Calculations with HSE06@PBE in GPAW, done one candidate at a time, were used to find which of 11 crystals of space group P-43m has a band gap of 3.8 eV, within 0.1 eV. Geometries come from an earlier relaxation with PBEsol.

For guidance, the known mean atomic mass of every candidate is listed below.

```
candidate  mean atomic mass (u)
K3Li5S4                    23.4
YGa3N4                     44.3
B4SbP3                     32.2
BeCd3Te4                  107.1
Na3AsS4                    34.0
B4Sb3P                     54.9
YAl3N4                     28.2
Zn3CdTe4                  102.4
Cd4Se3S                    89.8
SiGe3C4                    36.8
Mg4TeSe3                   57.7
```

For crystals of space group P-43m, previous results show a trend: higher mean atomic mass, mostly smaller band gap. The choice of candidates follows it.

1. Starting with B4SbP3, the band gap comes out as 1.6 eV.
2. The result is too low. K3Li5S4, whose mean atomic mass is 23.4 u and so lower, gives 3.8 eV.

That is close enough to 3.8 eV to be within the tolerance, so this crystal is the one sought.